Goal: among 11 crystals that contain oxygen, a crystal with a refractive index of 1.803 (within 0.030). Each candidate was run singly with PBEsol in Quantum ESPRESSO 7.5. The calculations started from structures already relaxed with PBE.

Earlier calculations had given the minimum direct gap for every candidate. These values are listed below.

```json
[
  {"candidate": "TiO2", "structure": "P6_222", "minimum direct gap (eV)": 3.40},
  {"candidate": "SiO2", "structure": "Fd-3m", "minimum direct gap (eV)": 5.46},
  {"candidate": "BaTiO3", "structure": "R3m", "minimum direct gap (eV)": 3.03},
  {"candidate": "CdHClO", "structure": "P6_3mc", "minimum direct gap (eV)": 2.31},
  {"candidate": "SrTiO3", "structure": "Amm2", "minimum direct gap (eV)": 2.49},
  {"candidate": "SiO2", "structure": "P3_121", "minimum direct gap (eV)": 5.90},
  {"candidate": "Mg3ZnO4", "structure": "P-43m", "minimum direct gap (eV)": 2.57},
  {"candidate": "SrZrO3", "structure": "cubic perovskite", "minimum direct gap (eV)": 3.56},
  {"candidate": "SrSnO3", "structure": "cubic perovskite", "minimum direct gap (eV)": 1.69},
  {"candidate": "KIO3", "structure": "R3m", "minimum direct gap (eV)": 2.51},
  {"candidate": "MgO", "structure": "rock salt", "minimum direct gap (eV)": 4.38}
]
```

The next candidate was chosen using earlier results for crystals that contain oxygen, in which a larger minimum direct gap mostly came with a lower refractive index. Started with SrTiO3, which gave 2.439. The last result was above the target. Next was SiO2 (Fd-3m), chosen for its larger minimum direct gap of 5.46 eV, and it gave 1.446. A straight line through the last two results put the target at a minimum direct gap of about 4.39 eV. Of those left, MgO came nearest (4.38 eV) and gave 1.809. Its result lay within the tolerance, so this was the crystal looked for. The search ended after three runs.